# LaPd2 (P6/mmm): finding the biaxial strain in the (0001) plane that gives the wanted strain normal to the plane

Using PET-OMat-S in UPET 0.3.1, I searched for the biaxial strain in the (0001) plane at which LaPd2 (P6/mmm) has a strain normal to the plane of −1.6 %, to within 0.3 %. The available runs cover -2, -1, +1 and +2 % and nothing in between.

My first calculation is at −1 %. It gives 1.3 %.

With the value too high, I used what is known from physics: a crystal that is stretched in a plane usually gets thinner across it. That pointed me to +2 %, and the run gave −2.7 %.

A straight line through the last two runs reaches the target at about +1.2 %. The nearest setting available is +1 %, which gives −1.4 %.

This result meets the target within the tolerance, and three runs were enough.